The aim was to find the biaxial strain in the (0001) plane at which the volume per atom of ZrHfSnS6 (P3m1) reached 22.427 Å³, within 0.030 Å³. Calculations with PET-OMat-S+D3(BJ) in UPET 0.3.1 were used. Runs were possible only at 0, +0.75, +1.5 and +2.25 %.

A first calculation at +2.25 % returned 22.645 Å³. The value so far was too high. Since stretching a crystal usually gives it more volume, the next run used +0.75 %, which gave 22.223 Å³.

A linear estimate from the last two runs put the target near +1.48 %. The run at +1.5 %, the closest setting available, gave 22.435 Å³. The result fell inside the tolerance, so no further runs were made. The search took three runs.